### Searching films that contain magnesium for a crystal with a chosen electron affinity

The task is to pick out, among 11 films that contain magnesium, one with an electron affinity of 2.82 eV, within 0.06 eV. Each candidate is calculated in turn with PBEsol in Quantum ESPRESSO 7.5.

What earlier calculations tell us about the band gap of the candidates is summarised in this table.

| candidate | crystal structure | film | band gap (eV) |
|---|---|---|---|
| Mg2SiSnN4(100) | I-4 | 4.7 Å | 0.865 |
| ScAlMgO4(11-20) | R3m | 6.5 Å | 3.703 |
| MgSiO3(001) | C2/c | 9.8 Å | 3.061 |
| MgZn2O3(11-20) | P3m1 | 6.5 Å | 1.848 |
| Sr2MgWO6(100) | I4/m | 8.3 Å | 1.871 |
| Mg2Ge3O8(100) | C2/m | 9.7 Å | 3.271 |
| MgZnTe2(11-20) | R3m | 6.6 Å | 1.796 |
| MgZnHg3Te5(100) | Imm2 | 4.5 Å | 1.499 |
| Mg3H2Cl4(100) | I4/mmm | 3.6 Å | 4.268 |
| Mg2Zn3S5(11-20) | R3m | 7.7 Å | 2.753 |
| MgF2(110) | – | 10 Å, F at the surface | 5.886 |

Among films that contain magnesium, the band gap and the electron affinity tend to move in opposite directions in earlier results, so a larger band gap points to a smaller electron affinity. This helps decide where to look.

1. The search starts with MgZnHg3Te5(100), which gives 3.70 eV.
2. That is too high, so the next candidate should have a larger band gap: ScAlMgO4(11-20), with 3.703 eV. It gives 2.16 eV.
3. On a linear estimate from the last two results, the target lies at a band gap near 2.758 eV. Mg2Zn3S5(11-20), with 2.753 eV, is the closest of the remaining crystals and gives 3.41 eV.
4. A straight line through the last two results puts the target at a band gap of about 3.201 eV. Of the crystals left, Mg2Ge3O8(100) comes closest with 3.271 eV, and it gives 2.26 eV.
5. A linear estimate places the target at a band gap of around 3.019 eV, so the next candidate is MgSiO3(001), whose band gap is 3.061 eV. It gives 3.14 eV.

The search closes here with nothing found. The results so far, read together with the rule that guided each choice, place the wanted band gap between 3.061 eV and 3.271 eV. No candidate left to try lies in that range, and the closest any result came was MgSiO3(001)'s 3.14 eV.